Target: a volume per atom of 5.80 Å³ (within 0.02 Å³) for C (diamond). The biaxial strain in the (110) plane is varied and each setting is calculated with PBE in Quantum ESPRESSO 7.5. The entries for this crystal cover 0, +1, +2 and +3 % and no other settings.

First run: 0 %, giving 5.69 Å³.

The value so far is too low. Since stretching a crystal usually gives it more volume, the next run uses +1 %, which gives 5.80 Å³. The result meets the target of 5.80 Å³ within the tolerance. The search is complete.